Using PBE in Quantum ESPRESSO 7.5, I searched for the biaxial strain in the (001) plane at which the density of Cu2HgSiSe4 (I-4) equals 6.04 g/cm³, within a tolerance of 0.01 g/cm³. As it stands, we can compute results at -2.4, -1.6, -0.8 and 0 % and at no other settings.

The calculation at 0 %, the first of the series, gave 5.97 g/cm³. It is known that stretching a crystal usually lowers its density. As the value was too low, the next run used -0.8 %, and the result was 6.00 g/cm³.

A linear estimate from the last two runs places the target at about -1.87 %. I ran the nearest available setting, -1.6 %, and obtained 6.04 g/cm³. As this is within the tolerance, no further runs were needed. The search took three runs in total.